Finding the biaxial strain in the (100) plane that gives Zn2Al3Ni5 (P4/mmm) its wanted mean nearest-neighbour distance

This search asks at which biaxial strain in the (100) plane Zn2Al3Ni5 (P4/mmm) reaches a mean nearest-neighbour distance of 2.5040 Å, within 0.0007 Å. VASP 6.6.1 with PBE supplies the values. The available runs use -1, 0, +1 and +2 %, and nothing lies in between.

At 0 %, the first calculation yields 2.4929 Å.

At this point the value is too low. The next run uses +2 %, because stretching a crystal usually moves its atoms apart, and it gives 2.5038 Å.

With this value inside the tolerance, no further run is needed.